The task is to find the pressure that gives NiCu2Pt (C2/m) a lattice parameter b of 2.6542 Å. The result may differ from the target by 0.0009 Å. Each run uses PET-OMat-S in UPET 0.3.1. We can run calculations at the following settings only: 0, 1.5, 3 and 4.5 GPa.

The search starts at 0 GPa. The result is 2.6606 Å. The current value is too high. From physics, pressure usually shortens the lattice parameters. The search therefore moves to 3 GPa. This run gives 2.6477 Å. Drawing a straight line through the last two results gives about 1.5 GPa for the target. The nearest setting available is 1.5 GPa. It yields 2.6539 Å. This value is close enough to 2.6542 Å. The search ends after three runs.